**Screening crystals that contain sulfur by Young's modulus**

Among 10 crystals that contain sulfur, the aim is to find one with a Young's modulus of 45.5 GPa, within 4.0 GPa, by calculating the Young's modulus with PBE in VASP for one candidate after another. The volume per atom of each candidate is known from earlier calculations and is listed below.

```
candidate     structure  volume per atom (Å³)
Mg2ZnCdS4            Pm                 23.05
Cd2SeS             R-3m                 22.22
Nb2CS              Imm2                 13.55
Mg2ZnTe2S          P3m1                 29.22
BaSrSO              R3m                 24.87
MgCd2Se2S          Imm2                 27.43
Cd4HgS5           I-4m2                 26.28
Mg4Se3S           Pm-3m                 20.10
Rb2S       antifluorite                 40.08
ErS           rock salt                 21.59
```

Among crystals that contain sulfur, a larger volume per atom has mostly gone with a lower Young's modulus in earlier results, and this guides the search. The first candidate is Cd2SeS, and its Young's modulus comes out as 78.7 GPa. Too high a result calls for a larger volume per atom, and BaSrSO, with 24.87 Å³, gives 58.1 GPa. On a straight line through the two latest results, the target lies near a volume per atom of 26.49 Å³. Among the remaining candidates, Cd4HgS5 (26.28 Å³) is closest and yields 46.2 GPa. The crystal thus meets the target within the tolerance, and the search ended.